Selecting one of the crystals that contain oxygen by its density

The aim was to find, among 12 crystals that contain oxygen, a crystal whose density is 2.565 g/cm³ to within 0.200 g/cm³. Each candidate was calculated separately using BLYP in VASP.

Below, the candidates are listed with their mean atomic mass, known in advance.

| candidate | mean atomic mass (u) |
|---|---|
| SiO2 (P4_12_12) | 20.03 |
| LiTaO3 (R3c) | 47.18 |
| MnO (rock salt) | 35.47 |
| PbTiO3 (cubic perovskite) | 60.61 |
| TiO (P4/mmm) | 31.93 |
| TiO2 (P4_2/mnm) | 26.62 |
| BaTiO3 (Amm2) | 46.64 |
| CuO (P4_2/mmc) | 39.77 |
| SnO2 (fluorite) | 50.24 |
| NiO (rock salt) | 37.35 |
| CdO (rock salt) | 64.20 |
| BaTiO3 (P1) | 46.64 |

As a guide, earlier results for crystals that contain oxygen suggest that a higher mean atomic mass usually goes with a higher density, and candidates are chosen on that basis.

1. The first candidate is CuO, with a calculated density of 5.640 g/cm³.
2. The value is too high. Moving to a lower mean atomic mass, the next candidate was SiO2, with 20.03 u, and it gave 2.080 g/cm³.
3. A linear estimate from the last two points places the target near a mean atomic mass of 22.72 u. The closest remaining candidate is TiO2, at 26.62 u, which yielded 4.037 g/cm³.

After three runs, the search has not found a suitable crystal. The results and the guiding rule place the wanted mean atomic mass between 20.03 u and 26.62 u, yet no candidate left to try lies in that interval. The nearest value came from SiO2, with 2.080 g/cm³.